### Selecting among crystals that contain tin by formation energy

The search covers 13 crystals that contain tin for a formation energy of -1.65 eV/atom ± 0.08 eV/atom. Each candidate is calculated separately with PBE+U in VASP. The table gives the known mean atomic mass of every candidate.

| candidate | mean atomic mass (u) |
|---|---|
| Eu2TmSn5 (Cmcm) | 133.30 |
| EuGe2SnP3 (Pmc2_1) | 72.69 |
| NiSnSbF7 (Cmcm) | 43.21 |
| EuMn6Sn6 (P6/mmm) | 91.83 |
| Cs2CoSnO3 (Pnma) | 70.21 |
| FePtSn2O6 (Cmmm) | 58.43 |
| CoSnAs6O18 (P1) | 35.20 |
| Ni3Cu2SnO8 (P6_3mc) | 39.28 |
| GdNi9Sn4 (I4/mcm) | 82.88 |
| VMn3Sn2O8 (C2/m) | 41.51 |
| Eu4PdSn (F-43m) | 138.83 |
| LiMnSnO4 (Imma) | 34.94 |
| Ba3Gd2Al5Sn (P-6m2) | 89.10 |

In earlier results for crystals that contain tin, the mean atomic mass and the formation energy mostly rise together. A candidate with a higher mean atomic mass is therefore expected to have a higher formation energy. The first candidate is LiMnSnO4, with a formation energy of -2.14 eV/atom. The value is too low. FePtSn2O6, whose mean atomic mass is higher at 58.43 u, gives -1.66 eV/atom. With this result inside the tolerance, this crystal is the answer. The search ends.